This search goes through 12 crystals of space group Amm2 that contain arsenic to find one with a density of 2.257 g/cm³, within 0.100 g/cm³. The density is calculated with PBEsol in GPAW, one candidate at a time. The mean atomic mass of each candidate is already known, as listed in the table below.

| candidate | mean atomic mass (u) |
|---|---|
| Ga2In2SbAs3 | 89 |
| Al4As3P | 45 |
| AlGa3Sb3As | 85 |
| Mg6SnAs | 42 |
| Ta2AsP | 117 |
| Al3InAs4 | 62 |
| In4SbAs3 | 101 |
| Al4SbAs3 | 57 |
| Mg10AlAs | 29 |
| Al4AsP3 | 34 |
| Al2In2As3P | 67 |
| Ga4SbAs3 | 78 |

Here a trend helps: among crystals of space group Amm2 that contain arsenic, a higher mean atomic mass mostly goes with a higher density, according to earlier results. This guides which candidate to try next.

1. The first candidate is Ta2AsP, and its density comes out as 11.969 g/cm³.
2. The value lies above the target. A crystal with a lower mean atomic mass is therefore next: Mg10AlAs, whose mean atomic mass is 29 u. It gives 2.257 g/cm³.

This crystal matches the target, which ends the search after two runs.